Candidates come from a set of 11 crystals of space group P-1 that contain oxygen, and rVV10 calculations in VASP give the band gap of each in turn until one reaches 2.07 eV, within 0.09 eV. For all candidates, the mean atomic mass is available beforehand, as listed below.

```
candidate	mean atomic mass (u)
CdH14C14N2Cl2O	12.0
H3C4S2NO	13.2
H16C11O2	6.2
PdPtS4O10	36.9
H2SeC10O2F4	16.3
NiCuH4O4	19.0
H5C5N3O	8.8
VCuH4O4	18.3
ZnH14C14N2Cl2O	10.7
H2C6S2I2O	31.4
HgH14C14N2Cl2O	14.6
```

The choice follows a trend in earlier results for crystals of space group P-1 that contain oxygen: where the mean atomic mass is higher, the band gap is mostly smaller.

We start with H2C6S2I2O, which gives 0.00 eV.

Too low, so we turn to CdH14C14N2Cl2O, whose mean atomic mass of 12.0 u is lower. It gives 1.86 eV.

A straight line through the last two results puts the target at a mean atomic mass of about 9.8 u. Of the remaining candidates, ZnH14C14N2Cl2O comes nearest (10.7 u) and gives 1.83 eV.

The result for ZnH14C14N2Cl2O increases the distance to the target, against expectation from its mean atomic mass. The search proceeds with other candidates. To bring the result up toward the target, we choose a lower mean atomic mass: H5C5N3O with 8.8 u, giving 2.08 eV.

The search therefore ends with this crystal as the one sought.